For Mg2Pb (antifluorite), the pressure is varied until the calculated density equals 5.440 g/cm³ within 0.050 g/cm³. All runs use SevenNet-0 in SevenNet 0.13.0. Only the following settings can be evaluated: 0, 2, 4 and 8 GPa.

The search begins at 0 GPa, which gives 5.117 g/cm³.

At this stage the result is too low. It is known that pressure raises the density. The search therefore moves to 4 GPa, where the value is 5.663 g/cm³.

Using a linear estimate from the last two runs, the target lies at about 2.4 GPa. The nearest available setting, 2 GPa, gives 5.412 g/cm³.

This meets the tolerance, and the search is complete after three runs.